**Matching a target change in volume per atom within point defects in crystals that contain carbon**

Target: a change in volume per atom of 6.924 %, within 0.300 %, among 10 point defects in crystals that contain carbon. Candidates are computed in turn with r2SCAN in VASP. The distance to the site's neighbours of every candidate is known from earlier calculations and listed below.

```
candidate  crystal structure                      defect  mean distance to neighbours (Å)
Ti8C5                   R-3m  Se-doped, cell of 26 atoms                            2.458
HfTiCN                   R3m                       25% O                            2.284
Si7Ge6C                   R3   B-doped, cell of 28 atoms                            2.105
TiSiC2                  P3m1  Al-doped, cell of 36 atoms                            2.035
SiC                     P3m1  Sb-doped, cell of 40 atoms                            2.059
Si4C                   I-4m2                    12.5% Sb                            2.538
TaWSi2C4                P3m1   N-doped, cell of 32 atoms                            1.990
SnGeSiC               P6_3mc  Ga-doped, cell of 32 atoms                            2.396
Hf2InC              P6_3/mmc                    6.25% Ta                            2.195
Si2GeC                  P3m1  Sb-doped, cell of 36 atoms                            2.463
```

The choice is guided by earlier results for point defects in crystals that contain carbon: a larger distance to the site's neighbours has mostly come with a larger change in volume per atom.

The first candidate, Hf2InC with 6.25% Ta, gives −0.855 %. Since the result falls short of the target, the next candidate is chosen with a larger distance to the site's neighbours. This is Si4C with 12.5% Sb, with a distance to the site's neighbours of 2.538 Å, and its calculation yields 6.866 %. The result meets the target of 6.924 %, which ends the search with this crystal.